Goal for Si7PbC8 (P3m1): find the pressure at which its maximum zone-centre phonon frequency without LO shift reaches 1021 cm⁻¹, within 4 cm⁻¹. We calculate this with PBEsol in the unnamed plane-wave code. The available settings are limited to 0, 5, 10 and 20 GPa, and the answer must be sought among these.

We started at 0 GPa and got 934 cm⁻¹. Since the first run already used an extreme setting and its value was too low, the search can only move one way. 10 GPa is next and gives 977 cm⁻¹.

From a straight line through the two latest results, the target should be near 20.2 GPa. At 20 GPa, the closest option, the result is 1018 cm⁻¹. Close enough to 1021 cm⁻¹, so we're done.